This section looks for the pressure that gives Ba2TaFeO6 (P4/mmm) a maximum atomic spin moment of 2.78 μB, within 0.03 μB. All runs use PBEsol in GPAW 26.7.0. Calculations are available only at 0, 3, 6, 9 and 12 GPa.

Run 1 is at 0 GPa and gives 3.29 μB.

The first run used an extreme setting. Its value was too high. Only settings on one side remain. The next run uses 6 GPa. It gives 3.09 μB.

A straight line through the last two runs reaches the target at about 15.3 GPa. The nearest available setting is 12 GPa. It gives 2.79 μB.

This is within the tolerance. The search ends here.